**Films with (10-10) faces screened for a target ionisation energy**

There are 11 films with (10-10) faces to choose from. The aim is an ionisation energy of 5.45 eV, within 0.03 eV. Candidates are calculated one after the other with LDA in Quantum ESPRESSO 7.5.

Earlier calculations give the mean nearest-neighbour distance for every candidate. The following table lists them.

| candidate | crystal structure | film | mean nearest-neighbour distance (Å) |
|---|---|---|---|
| ZnS(10-10) | P6_3mc | 10.8 Å | 2.218 |
| Ga3SbAs2(10-10) | – | 10 Å, Sb at the surface | 2.443 |
| InN(10-10) | wurtzite | 6.1 Å | 2.044 |
| GaAs(10-10) | – | 10 Å, As at the surface | 2.400 |
| NbSiC2(10-10) | P6_3mc | 5.5 Å | 1.899 |
| Al4SbAs3(10-10) | – | 14 Å, Sb at the surface | 2.449 |
| Ga3As2N(10-10) | – | 10 Å, N at the surface | 2.178 |
| AlAs(10-10) | – | 14 Å, As at the surface | 2.412 |
| Al4As3N(10-10) | – | 14 Å, N at the surface | 2.236 |
| Ga3As2P(10-10) | – | 10 Å, P at the surface | 2.354 |
| GaInO3(10-10) | P6_3/mmc | 5.7 Å | 1.938 |

Earlier results for films with (10-10) faces show a pattern. Those with a larger mean nearest-neighbour distance mostly have a lower ionisation energy. This guides the choice of candidates.

The search starts with Al4SbAs3(10-10), which gives 4.63 eV. The value is too low. A smaller mean nearest-neighbour distance is called for, so Ga3As2N(10-10) comes next (2.178 Å). The result is 4.99 eV. Too low. We move to a smaller mean nearest-neighbour distance and select GaInO3(10-10), with 1.938 Å. There the value is 6.65 eV. The value is too high. A larger mean nearest-neighbour distance is called for, so InN(10-10) comes next (2.044 Å). The result is 5.44 eV. The result matches the target of 5.45 eV. This crystal is the one sought.